**Finding the biaxial strain in the (0001) plane that gives SiO2 (P6_222) the wanted strain normal to the plane**

The question here is at which biaxial strain in the (0001) plane the strain normal to the plane of SiO2 (P6_222) reaches 1.2 %, within 0.2 %. I answer it with calculations using PET-OMAD-S in UPET. Runs are possible only at the following settings: -2, -1, +1 and +2 %.

First run: at +1 %, the value is −1.2 %. The value so far is too low. Since a crystal that is stretched in a plane usually gets thinner across it, the next run moves to −1 %, which gives 1.2 %. The result is within the tolerance, so no further runs are needed. The search took two runs in total.